NaS (P6_3/mmc): adjusting the pressure to set the band gap

The task is to find the pressure that gives NaS (P6_3/mmc) a band gap of 1.242 eV within 0.007 eV. Each run is a PBEsol calculation in FLEUR. All geometries come from an earlier relaxation with PBE. The set of possible settings is fixed: 0, 2, 4 and 6 GPa.

I started at 0 GPa, which gives 1.122 eV. The opening run was at the limit of the settings and gave too low a value. All other settings are therefore on the same side, and 2 GPa came next. It returned 1.181 eV. The straight line through the two most recent points crosses the target at about 4.1 GPa. Running at 4 GPa, the nearest option, gives 1.224 eV. The direction was right, but the step was too small. Going further to 6 GPa gives 1.259 eV. The search ends without a match. The results for 4 GPa and 6 GPa, which are adjacent settings, bracket 1.242 eV, yet both miss the tolerance. Best is 6 GPa with 1.259 eV, and interpolating linearly gives about 5.0 GPa.